### The strain along [010] under uniaxial stress at which Ta2WC3 (C2/m) reaches the wanted volume per atom

The aim was a volume per atom of 10.751 Å³ for Ta2WC3 (C2/m), within 0.010 Å³, by adjusting the strain along [010] under uniaxial stress. All runs were PBEsol calculations in the unnamed code. The calculations can only be run at -2.4, -1.2, 0, +1.2 and +2.4 %.

I started at -2.4 %, which gave 10.588 Å³. Because stretching a crystal usually gives it more volume, a value that is too low tells you which side of the range to search. I therefore went to -1.2 % and got 10.642 Å³.

Going by a straight line through the two most recent runs, the target should lie near +1.2 %. I used the nearest available setting, +1.2 %, which gave 10.752 Å³. That falls within the tolerance, so no further runs were needed.

For reference, here are all the runs described above, in the order I did them.

```
strain (%)  volume per atom (Å³)
-2.4                      10.588
-1.2                      10.642
1.2                       10.752
```